## Among crystals of space group P3m1, a crystal with a given elastic constant C12

One at a time, 11 crystals of space group P3m1 are calculated with PET-OMat-S in UPET until one shows an elastic constant C12 of 147.55 GPa, within 5.00 GPa.

Values of the mean nearest-neighbour distance for all candidates are available from earlier calculations and appear below.

| candidate | mean nearest-neighbour distance (Å) |
|---|---|
| MnCoRu2 | 2.48 |
| MnFePd9Pt | 2.73 |
| AlIn5As3P3 | 2.57 |
| ZrNb3C2N2 | 2.24 |
| WMoB | 2.17 |
| HgPbTeS | 2.81 |
| Ti2VSiC4 | 1.95 |
| InAu2PdSn | 2.77 |
| Cd4TeSe2S | 2.67 |
| AlInNi2Cu2 | 2.52 |
| HfTa2SiC2 | 2.30 |

Earlier results for crystals of space group P3m1 show that those with a larger mean nearest-neighbour distance mostly have a lower elastic constant C12, which guides the choice among these candidates.

The search starts with MnFePd9Pt, which gives 111.87 GPa. The value falls short, so the choice falls on a smaller mean nearest-neighbour distance: AlInNi2Cu2 (2.52 Å) yields 92.12 GPa. With AlInNi2Cu2, the result moved further from the target, against the guide, so the mean nearest-neighbour distance alone does not settle the matter. The search goes on. Next, because the value is too low, comes WMoB, whose mean nearest-neighbour distance of 2.17 Å is smaller. Its result is 156.36 GPa. Linear estimation from the last two results suggests a mean nearest-neighbour distance of about 2.22 Å. Nearest among those left is ZrNb3C2N2, with 2.24 Å, which gives 150.71 GPa. Since this is within the tolerance of the target value, this crystal is the one that was looked for, found after four runs.